**Matching the ionisation energy of VTeSe (single layer) to a target value through the biaxial strain in its plane**

The biaxial strain in its plane at which the ionisation energy of VTeSe (single layer) reaches 5.31 eV, within 0.01 eV, is sought by calculations with PBE in GPAW. Calculations are available for -1, -0.5, 0, +0.5 and +1 % only.

The search is started at +0.5 %, which gives 5.28 eV. With the value too low and only one run available, the direction is unknown. A second run is therefore made at 0 %, giving 5.24 eV.

Linear estimation from the last two results gives about +0.87 %. At +1 %, the nearest setting available, 5.31 eV is obtained. This result lies within the tolerance, so no further runs are made.